We looked for a crystal with a minimum direct gap of 7.811 eV, give or take 0.090 eV, among 15 crystals that contain arsenic. Candidates were calculated one by one with G0W0@PBEsol in VASP 6.6.1. These calculations start from structures that were relaxed with PBEsol beforehand. The mean atomic mass is already known for every candidate and is listed below.

| candidate | mean atomic mass (u) |
|---|---|
| Ca2ZnAs2 (I4/mmm) | 59 |
| BAs (wurtzite) | 43 |
| FeAs2 (Pnnm) | 69 |
| Mg2AsI (R3m) | 63 |
| Al3AsP2 (P3m1) | 36 |
| Ga3AlAs4 (P-4m2) | 67 |
| AlGa2As3 (Imm2) | 65 |
| AlGa2SbAs2 (I-4m2) | 73 |
| GaAl3As4 (P3m1) | 56 |
| BaMg2As2 (P-3m1) | 67 |
| AlAs (wurtzite) | 51 |
| Al2In3SbAs4 (Cm) | 82 |
| CaLiAs (P-6m2) | 41 |
| Al3SbAs2 (Imm2) | 59 |
| BAsO4 (I-4) | 25 |

Since earlier results for crystals that contain arsenic show a higher mean atomic mass mostly going with a smaller minimum direct gap, the search follows that pattern when choosing candidates.

The search begins with Al2In3SbAs4, at 0.846 eV. Since that is too low, we pick BAsO4, whose mean atomic mass is lower at 25 u. Its result is 7.790 eV. That matches the target of 7.811 eV, so the search ends here.